## A search over strain along [001] under uniaxial stress for a target Fermi velocity of ZrTiN2 (P4/mmm)

We determine the strain along [001] under uniaxial stress for which the Fermi velocity of ZrTiN2 (P4/mmm) equals 7.170 ×10⁵ m/s within 0.020 ×10⁵ m/s, and we do so by running PBE calculations in Quantum ESPRESSO. Only the settings -1.5, 0, +1.5 and +3 % are open to us for calculations.

We start at +3 % and obtain 6.878 ×10⁵ m/s. I start at one end of the range, and the result falls short. This leaves settings on one side only. With +1.5 %, the value becomes 7.043 ×10⁵ m/s. A straight line through the last two runs reaches the target at about +0.3 %. The nearest available setting is 0 %, which gives 7.163 ×10⁵ m/s. This meets the target of 7.170 ×10⁵ m/s within the tolerance, and the search finishes after three runs.